**Finding a crystal with a set effective electron mass among crystals of four elements**

Which of 9 crystals of four elements has an effective electron mass of 0.29 mₑ, within 0.01 mₑ? To answer this, the effective electron mass was calculated one candidate at a time using PBEsol in Quantum ESPRESSO. Earlier calculations provide the minimum direct gap of all the candidates, and these values are collected in the following table.

<table>
<tr><th>candidate</th><th>structure</th><th>minimum direct gap (eV)</th></tr>
<tr><td>CaZrAl2O6</td><td>P4/mmm</td><td>2.431</td></tr>
<tr><td>Na6LiCuS4</td><td>C2/m</td><td>2.347</td></tr>
<tr><td>BaSnP2O8</td><td>C2/m</td><td>4.037</td></tr>
<tr><td>Li2AlGaO4</td><td>C2/m</td><td>5.026</td></tr>
<tr><td>YScAl2N4</td><td>Pm</td><td>2.656</td></tr>
<tr><td>SrTi2SnO6</td><td>Fm-3m</td><td>1.542</td></tr>
<tr><td>YScIn4N6</td><td>Cm</td><td>1.507</td></tr>
<tr><td>AlGaSbP</td><td>R3m</td><td>0.378</td></tr>
<tr><td>YSc2AlO6</td><td>R-3</td><td>4.569</td></tr>
</table>

For crystals of four elements, earlier results indicate that a larger minimum direct gap usually goes together with a larger effective electron mass. This helped in deciding which candidate to try.

The search begins with YScIn4N6, for which the calculation gives 0.33 mₑ.

The value is above the target, so the search moves to a candidate with a smaller minimum direct gap. This is AlGaSbP, whose minimum direct gap is 0.378 eV, and it gives 0.29 mₑ.

Since this result lies within the tolerance, this crystal is the one being looked for, and the search was complete after two runs.